Using VASP with r2SCAN, we search for the biaxial strain in the (001) plane that brings the strain normal to the plane of ScInSiGeO7 (P1) to -0.944 % within 0.100 %. Calculations are available only at -1, -0.5, +0.5 and +1 %.

Starting at -1 % gives 1.001 %. With the value too high, the next step follows from physics: a crystal that is stretched in a plane usually gets thinner across it. Hence +0.5 %, giving -0.494 %. From a straight line through the last two points, the target lies near +0.95 %. The run at +1 %, closest to it, yields -0.975 %. This is within tolerance, and the search ends.